The aim was to find the pressure at which the change in volume per atom of NbAl4Mo (P2) reached −3.86 %, within 0.20 %. This was determined by calculations with CHGNet 0.3.0 in the chgnet package. Runs were possible only at the following settings: 2.5, 5, 7.5 and 10 GPa.

The search began at 10 GPa, where the result was −6.57 %. Since the first run already lay at an end of the range and fell below the target, the remaining choices lay on a single side. The search moved to 5 GPa, where the result was −3.93 %. The value was within the tolerance, so the search concluded after two runs.